The minimum direct gap of crystals that contain vanadium: a search for a target value

The question is this. Which of 12 crystals that contain vanadium has a minimum direct gap of 1.91 eV, within 0.09 eV? The minimum direct gap is calculated for one candidate at a time, with PBE+D3(BJ) in GPAW.

Each candidate is listed with its mean atomic mass, which is known beforehand.

```
candidate         mean atomic mass (u)
LaVAs2Cl2 (Pm)                   68.43
VInN2Cl2 (Cm)                    44.11
V2MoSiO10 (P-4)                  27.56
LuVAs2Cl2 (Pm)                   74.44
ZrV2H2O6 (P-3m1)                 26.47
VAsO5 (Pmn2_1)                   29.41
V2O5 (P-1)                       25.98
ScVCl8 (P2)                      37.95
VOF3 (P4_1)                      24.79
TaVMo2O11 (R3m)                  39.99
ScVAs2Br2 (Pm)                   67.59
TaVO5 (P2_1/m)                   44.56
```

For crystals that contain vanadium, earlier results indicate that the mean atomic mass and the minimum direct gap tend to move in opposite directions. This informs which candidate to try.

We begin with VOF3. The result is 3.05 eV. Too high. We move to a higher mean atomic mass and select VInN2Cl2, with 44.11 u. There the value is 1.45 eV. A linear estimate from the last two results points to a mean atomic mass near 38.56 u. The closest candidate left is ScVCl8, with 37.95 u. Its value is 0.61 eV. The result for ScVCl8 moved away from the target, against the rule of thumb. The mean atomic mass is not all that counts. The search continues. To bring the value up, the next pick had a lower mean atomic mass. It was V2O5, whose mean atomic mass was 25.98 u, and the result was 1.92 eV. The search is complete after four runs. This is the crystal sought.